Finding a wanted formation energy among crystals of space group Cm that contain sulfur

Find one of 10 crystals of space group Cm that contain sulfur whose formation energy is -0.772 eV/atom, within 0.030 eV/atom. You compute the candidates one after another using r2SCAN in GPAW.

You start from the known mean atomic masses of the candidates, listed below.

| candidate | mean atomic mass (u) |
|---|---|
| Ge2Bi2Te4S | 122.9 |
| Na4SeS5 | 33.1 |
| Ge2As2Te4S | 93.1 |
| Cd6Se5S | 91.8 |
| Cu2HgPbSeS3 | 88.8 |
| ZnCd3TeSe2S | 90.0 |
| Ge2Sb2Te4S | 103.5 |
| Na4Se5S | 51.9 |
| Sn2Pb3Se4S | 120.7 |
| Cd2Bi2S4IBr | 97.8 |

Earlier results for crystals of space group Cm that contain sulfur show that a higher mean atomic mass mostly goes with a higher formation energy. We use this to choose the next candidate.

1. For Na4SeS5, the first candidate, you obtain -0.818 eV/atom.
2. That is too low, so the next candidate has a higher mean atomic mass: Na4Se5S, with 51.9 u. It gives -0.772 eV/atom.

That matches the target of -0.772 eV/atom, and the search ends after two runs.